## Selecting among crystals of space group P4/mmm by effective electron mass

Among 9 crystals of space group P4/mmm, we seek one with an effective electron mass of 0.80 mₑ, allowing a deviation of 0.02 mₑ. Each candidate is calculated separately with GLLB-SC, using GPAW. The crystal structures used here had already been relaxed with PBE before these calculations were run. Earlier calculations supply the band gap of the candidates, and the table below gathers these values.

| candidate | band gap (eV) |
|---|---|
| CaPbTe2 | 1.81 |
| CaPbS2 | 1.43 |
| Cs2BaPbCl6 | 4.75 |
| BaSrTi2O6 | 3.74 |
| Na5AuSO2 | 4.58 |
| Cs2GePbI6 | 1.57 |
| Mg2TeSe | 2.28 |
| CdPbF4 | 5.22 |
| BaZr2SnO6 | 5.25 |

The choice of candidates followed a trend seen in earlier results for crystals of space group P4/mmm, where a larger band gap mostly comes with a larger effective electron mass.

1. The search begins with CaPbTe2, and the calculation gives 0.16 mₑ.
2. To bring the value up, the search turns to BaZr2SnO6, which has a larger band gap of 5.25 eV. Its result is 0.81 mₑ.

That result matches the target of 0.80 mₑ, so this crystal is the one that was sought.